At what biaxial strain in the (0001) plane does the minimum direct gap of ZnSe (P6_3mc) reach 1.184 eV, within 0.020 eV? This is determined by calculations with PBEsol in GPAW 26.7.0. The available settings are limited to 0, +1.2, +2.4 and +3.6 %, and no runs can be made at other values.

The initial run at 0 % gives a value of 1.277 eV.
The first value, obtained at the extreme setting, exceeds the target. Only one side is left open, and the next run, with +2.4 %, gives 1.065 eV.
By a linear estimate from the last two runs, the target lies near +1.1 %. The closest available setting, +1.2 %, gives 1.191 eV.
This agrees with the target of 1.184 eV within the tolerance. The search stops.